The question is at which biaxial strain in the (10-10) plane the volume per atom of LaGaIn (P-6m2) reaches 26.725 Å³, to within 0.050 Å³. Calculations with UPET 0.3.1 at the PET-OMat-S level are used to answer it. Calculations are, however, available only at -1.5, -0.75, 0, +0.75 and +1.5 %, so the answer must be drawn from these settings alone.

A first calculation at −1.5 % produces 26.467 Å³. It is known that stretching a crystal usually gives it more volume. As the result obtained so far is too low, the search moves accordingly to −0.75 %, where the value is 26.725 Å³. This falls within the tolerance, and the search concludes after two runs.